A minimum direct gap of 3.90 eV, within 0.10 eV, was sought among 10 crystals of space group R3m by calculating one candidate at a time with PBEsol in ABINIT. The crystal structures had previously been relaxed with PBE.

The following table gives the known mean atomic mass of every candidate.

```
candidate  mean atomic mass (u)
ZrSnPb2O6                    72
ScAlN2                       25
Al2SbAs                      63
GaAlAs2                      62
ScBiO3                       60
AlGaSbP                      62
YAlN2                        36
Al2O3                        20
GaAlP2                       40
GaAlN2                       31
```

Earlier results for crystals of space group R3m show that those with a higher mean atomic mass mostly have a smaller minimum direct gap. This relation was used to guide the choice of candidates. The search was begun with GaAlP2, for which 1.66 eV was obtained. As the value fell short of the target, ScAlN2, whose mean atomic mass is lower at 25 u, was calculated next and gave 3.07 eV. A crystal with a lower mean atomic mass was needed after this low value, and Al2O3, at 20 u, was calculated, giving 3.92 eV. This crystal was therefore identified as the one sought, after three runs.